In this example, the question is at which share of S replaced by Te the band gap of In2SeS (single layer) reaches 2.01 eV, within 0.04 eV. To answer it, we run calculations with HSE06 in VASP. One detail to keep in mind is that the crystal structures were relaxed with PBE before these calculations were made. You cannot pick any value you like here. Runs are possible at 0, 25, 50, 75 and 100 %, and at no other settings.

Our first try is at 50 %, and it gives 2.19 eV. Since the result is too high and a single run cannot show the direction, we try 75 % next, which gives 2.09 eV. Using a straight line through the two latest results, the estimate is about 95 %. The closest setting we can use is 100 %, and it yields 1.88 eV. At the end we have to accept that no setting fits. The target, 2.01 eV, falls between the results for the neighbouring settings 75 % and 100 %, and neither is within the tolerance. Closest is 75 %, at 2.09 eV. If we join the two results with a straight line, it crosses the target at about 85 %.